This brief seeks the biaxial strain in the (001) plane that brings the volume per atom of Si5GeN8 (Pm) to 10.510 Å³ within 0.040 Å³, using r2SCAN in VASP. The available settings are limited to -3, -1.5, 0, +1.5 and +3 %.

First run: 10.702 Å³ at 0 %. −1.5 % is chosen next because the value is too high and stretching a crystal usually gives it more volume. It gives 10.495 Å³. The result is close enough to the target, and no further runs are needed.